**Finding a target band gap among crystals that contain aluminium**

Target band gap: 1.66 eV, within 0.07 eV. Candidates: 9 crystals that contain aluminium. Calculated one by one, PBE, GPAW.

Each candidate already has a calculated mean nearest-neighbour distance. The values are below.

| candidate | structure | mean nearest-neighbour distance (Å) |
|---|---|---|
| AlCu3 | Fm-3m | 2.542 |
| AlBAsN | P3m1 | 1.804 |
| Al3NiRu | I4mm | 2.536 |
| AlGa3AsP3 | Amm2 | 2.410 |
| Al3AsP2 | Cmc2_1 | 2.402 |
| Al5InP6 | Cm | 2.394 |
| TaAlCuAg | P4mm | 2.673 |
| AlInBi2 | P3m1 | 2.832 |
| AlAg | WC type | 2.805 |

For crystals that contain aluminium, a larger mean nearest-neighbour distance mostly goes with a smaller band gap. That is from earlier results. We use it to pick the next candidate.

Al3AsP2 first. Result: 1.88 eV. The value is too high. With a larger mean nearest-neighbour distance of 2.542 Å, AlCu3 is next and gives 0.00 eV. From the last two results, a straight line points to a mean nearest-neighbour distance of about 2.418 Å. Ran AlGa3AsP3 (2.410 Å): 1.26 eV. Result: none. Wanted a crystal with a mean nearest-neighbour distance between 2.402 Å and 2.410 Å. This follows from the results so far and the rule that guided the search. No remaining candidate has a value there. Al3AsP2 was nearest, at 1.88 eV.